### Determination of the biaxial strain in the (0001) plane required for a target mean nearest-neighbour distance in AlGaO3 (R3c)

The biaxial strain in the (0001) plane at which the mean nearest-neighbour distance of AlGaO3 (R3c) reaches 1.912 Å, within 0.002 Å, was determined from PBEsol calculations performed with VASP. The search is limited to the values -1.2, 0, +1.2 and +2.4 %, at which calculations can be performed.

A value of 1.899 Å resulted from the initial run at +1.2 %.

The value obtained so far was too low. Since stretching a crystal usually moves its atoms apart, the search moved to +2.4 %, which gave 1.913 Å. Agreement within the tolerance was thereby reached after two runs, and the search was ended.